# Screening crystals of space group Pmm2 that contain molybdenum for a target volume per atom

Using vdW-DF-cx in SIESTA 5.4.2, the volume per atom is calculated for candidates from 11 crystals of space group Pmm2 that contain molybdenum in turn until one lies within 0.3 Å³ of 15.5 Å³. The following table gives the known mean atomic mass of each candidate.

```
candidate   mean atomic mass (u)
VW2MoS8                    64.25
HfTi2MoSi4                 60.31
Ti2TaMoSi4                 60.62
Ti2NbMoSi4                 49.62
CrMoN2                     43.99
Mo3SnSe4S4                 70.89
TiMoN2                     42.96
WMo3Se2S6                  68.50
WMoN2                      76.95
Ti2VMoSi4                  44.37
NbPtIrMo5                 119.99
```

Earlier results for crystals of space group Pmm2 that contain molybdenum show that those with a higher mean atomic mass mostly have a larger volume per atom. This guides the choice of the next candidate.

The first calculation, for CrMoN2, yields a volume per atom of 9.0 Å³.

Since the value is below the target, a crystal with a higher mean atomic mass is chosen next. This is WMoN2 (76.95 u), which gives 10.1 Å³.

The value falls short of the target, so the search moves to a higher mean atomic mass. NbPtIrMo5, at 119.99 u, gives 15.6 Å³.

NbPtIrMo5 meets the target with 15.6 Å³, after three runs in total.